# Looking through films that contain tin for a given surface energy

Among 11 films that contain tin, we want the one that reaches a surface energy of 1.16 J/m², within 0.03 J/m². We compute the surface energy with MACE-MPA-0 in MACE 0.3.16, one crystal after another. Here is the mean nearest-neighbour distance for each candidate, taken from earlier calculations.

| candidate | crystal structure | film | mean nearest-neighbour distance (Å) |
|---|---|---|---|
| Si2Sn(110) | I4/mmm | 7.1 Å | 2.65 |
| MoSiSn(0001) | P3_212 | 4.7 Å | 2.58 |
| YAuSn(10-10) | P6_3mc | 16.3 Å | 2.88 |
| MgSnO3(0001) | R-3 | 4.8 Å | 1.96 |
| SrSnS3(010) | Pnma | 7.7 Å | 2.52 |
| Ge3Sn2Te4Se(11-20) | R3m | 8.5 Å | 2.80 |
| GeSnO4(010) | Cmmm | 13.1 Å | 1.96 |
| SnPb3O6(11-20) | R-3 | 11.9 Å | 2.13 |
| Sn3Te2Se(11-20) | P-3m1 | 6.5 Å | 3.03 |
| SnO2(100) | rutile | 12.1 Å | 2.06 |
| TiSnO4(100) | Pmn2_1 | 6.2 Å | 1.90 |

Here the mean nearest-neighbour distance helps us. For films that contain tin, earlier results show that a larger mean nearest-neighbour distance mostly means a lower surface energy, so we pick candidates accordingly. Our first calculation, for GeSnO4(010), gives a surface energy of 1.02 J/m². That is too low, so we pick a crystal with a smaller mean nearest-neighbour distance: TiSnO4(100), at 1.90 Å, which gives 1.19 J/m². We hit the target with TiSnO4(100), at 1.19 J/m², after two runs.